Finding the pressure at which CaLi2SiO4 (I-42m) reaches a target mean nearest-neighbour distance

I looked for the pressure that brings the mean nearest-neighbour distance of CaLi2SiO4 (I-42m) to 1.788 Å, within 0.001 Å, using PBEsol in VASP and trying one setting after another. Runs are possible only at 0, 2.5, 5, 7.5 and 10 GPa, so that is the set of settings to choose from.

I started at 0 GPa and got 1.817 Å. The value so far was too high, and since pressure usually brings the atoms closer together, the next setting had to lie on the side that corrects this. I chose 2.5 GPa, which gave 1.809 Å. On a straight line through the previous two points the target falls at about 9.1 GPa. Taking the nearest setting, 10 GPa, gave 1.788 Å. Since this lies within the tolerance, the search was complete after three runs.